### Screening of crystals of space group Pmmm that contain titanium by formation energy

Goal: find among 8 crystals of space group Pmmm that contain titanium one with a formation energy of 0.08 eV/atom within 0.01 eV/atom. Candidates are calculated one after another using PBE in Quantum ESPRESSO. Known mean nearest-neighbour distances from earlier calculations, listed by candidate:

```
candidate	mean nearest-neighbour distance (Å)
Ti3NbSi2Ge2	2.6118
HfTiSiGe	2.7023
HfTi3	2.8878
TiTa2NbAl12	2.7194
Ti4Al7Rh	2.7550
TiAlCoPt	2.6233
ZrTiSi2	2.7130
Hf2TiGeO8	1.9822
```

Among crystals of space group Pmmm that contain titanium, a larger mean nearest-neighbour distance mostly goes with a higher formation energy. This is known from earlier results. The search uses it to pick candidates. Starting candidate: Hf2TiGeO8, with -2.86 eV/atom. The value is too low, so the search moves to a larger mean nearest-neighbour distance. HfTi3 has 2.8878 Å, and its result is 0.08 eV/atom. The target was 0.08 eV/atom. This crystal meets it. No further candidates are needed.